## Adjustment of biaxial strain in the (001) plane for a prescribed volume per atom of Ga2AsP (P-4m2)

Calculations with SevenNet-0 in SevenNet were used to determine the biaxial strain in the (001) plane at which the volume per atom of Ga2AsP (P-4m2) reaches 21.91 Å³, within 0.03 Å³. No settings other than -3, -2, -1 and 0 % were considered in the calculations.

The value obtained in the first run, at -3 %, is 21.46 Å³.
The next run used -1 %, which gave 21.92 Å³. This setting was chosen on the side indicated by physics, since stretching a crystal usually gives it more volume and the preceding value was too low.
The target 21.91 Å³ is thereby reached within the tolerance, and no further runs were made.
From an interpolation between the runs, exactly 21.91 Å³ is expected at about -1.04 %.